This section reports on a search among 11 crystals that contain tellurium for one with a formation energy of -0.155 eV/atom, with a tolerance of 0.030 eV/atom. Each candidate is calculated in turn with MS2 in VASP 6.6.1. Earlier calculations give the following values of the mean nearest-neighbour distance for the candidates.

| candidate | mean nearest-neighbour distance (Å) |
|---|---|
| Hf2TeN (Pmm2) | 2.4852 |
| MgMnTeSe (Pmm2) | 2.5905 |
| Ge4TeS3 (Pm-3m) | 2.7748 |
| GeTe (rock salt) | 2.9490 |
| Mg3CdTe2Se2 (Pmmm) | 2.8455 |
| HgPb3Te4 (Pm-3m) | 3.1717 |
| AgBiTe2 (R-3m) | 2.9996 |
| HgPb5Te3S3 (P3m1) | 2.8516 |
| Cd2TeSe (P3m1) | 2.6954 |
| AgBiTe2 (P4/mmm) | 3.0580 |
| Cd5Te2Se2S (Imm2) | 2.6667 |

Among crystals that contain tellurium, earlier results indicate that a larger mean nearest-neighbour distance mostly goes with a higher formation energy. The selection of candidates is guided accordingly.

1. The search started from Cd2TeSe, for which the calculated formation energy is -0.467 eV/atom.
2. The last result is too low, so a crystal with a larger mean nearest-neighbour distance was taken next: GeTe, with a mean nearest-neighbour distance of 2.9490 Å. It gave -0.080 eV/atom.
3. The last two results, taken on a straight line, point to a mean nearest-neighbour distance of approximately 2.8999 Å. This is best matched among the remaining crystals by HgPb5Te3S3, with 2.8516 Å. The result was -0.173 eV/atom.

This crystal meets the requirement, and the search is accordingly closed.